Using VASP 6.6.1 with PBE+D3(BJ), the band gap is calculated for candidates from 12 crystals of space group Pmn2_1, one at a time, until one reaches 0.41 eV within 0.07 eV. Earlier calculations give the following values of formation energy for the candidates.

\begin{tabular}{lr}
\hline
candidate & formation energy (eV/atom) \\
\hline
ZrMoTe4 & -0.448 \\
CuSbSe2 & -0.034 \\
VAsO5 & -1.562 \\
WSe2 & -0.450 \\
HfMoTe4 & -0.411 \\
WMoSe3S & -0.695 \\
AlHO2 & -2.358 \\
CdSe5 & 0.063 \\
Sb4Se5S & -0.283 \\
TiMoTe4 & -0.399 \\
Sb2S2IBr & -0.580 \\
In4Se3S & -0.500 \\
\hline
\end{tabular}

In earlier work on crystals of space group Pmn2_1, those with a higher formation energy were mostly found to have a smaller band gap. Candidates are picked with this in mind.

First to be calculated is WMoSe3S, with a band gap of 0.78 eV. Since the result is above the target, Sb2S2IBr is chosen next for its higher formation energy of -0.580 eV/atom. Its result is 1.70 eV. Contrary to expectation, Sb2S2IBr takes the value further from the target, which shows that the formation energy does not determine everything. The search goes on. Since the result is above the target, CdSe5 is chosen next for its higher formation energy of 0.063 eV/atom. Its result is 0.43 eV. This is the crystal that was sought, and the search ends here.